For HfO2 (Pca2_1), we look for the thickness of a film with (100) faces that brings the surface energy to 1.56 J/m², to within 0.01 J/m², using PET-MAD-S 1.6 calculations in UPET 0.3.1. For this, the options are 5.3, 7.9, 10.6 and 13.2 Å, with nothing outside that list.

The search opens with a run at 7.9 Å. The result is 1.49 J/m². The result falls short of the target. To see which way to go, a second run at 5.3 Å follows, giving 1.41 J/m². That step went the wrong way. At 13.2 Å, on the other side, the result is 1.56 J/m². That is within tolerance of the target, so the search stops here after three runs.